**Search over biaxial strain in the (0001) plane for the wanted band gap of NiIBr (R3m)**

The question for NiIBr (R3m) is at which biaxial strain in the (0001) plane its band gap reaches 0.36 eV, within 0.02 eV. We are answering it with PBE calculations in CP2K. The crystal structures were relaxed beforehand with PBE+D3(BJ). Only -1.5, 0, +1.5 and +3 % are open to us as settings for the runs.

First up is the run at 0 %, which gives 0.47 eV. Since the value is too high and one run can't show the direction, we checked +1.5 % as well, which gives 0.58 eV. From the last two points, a straight line hits the target at roughly -1.5 %. The closest setting on offer is -1.5 %, with a result of 0.35 eV. This is close enough to the target of 0.36 eV, and we stop after three runs.